### Searching crystals of space group C2/m for a chosen volume per atom

The task is to find which of 10 crystals of space group C2/m comes to a volume per atom of 18.64 Å³, allowing 0.60 Å³. The candidates are calculated with SevenNet-0+D3(BJ) in SevenNet 0.13.0, one at a time.

The mean atomic mass of each candidate is already known and is listed in the table below.

| candidate | mean atomic mass (u) |
|---|---|
| Sb2Se3 | 96 |
| MoSeS | 69 |
| Zr2HfSiO8 | 43 |
| NbGaO4 | 38 |
| HfSiGe2O8 | 40 |
| ZrHfO4 | 56 |
| Zr2PtSnS8 | 63 |
| La4GaCuO8 | 58 |
| Sb2S3 | 68 |
| Sb2Te3 | 125 |

Previous results for crystals of space group C2/m indicate that the volume per atom is mostly larger where the mean atomic mass is higher. This relation guided the search.

For the first candidate, HfSiGe2O8, the calculated volume per atom is 9.80 Å³.

Since the result is below the target, a crystal with a higher mean atomic mass is chosen next. This is MoSeS, whose mean atomic mass is 69 u, and it gives 18.88 Å³.

This result is close enough to the target of 18.64 Å³, so the search ends with this crystal after two runs.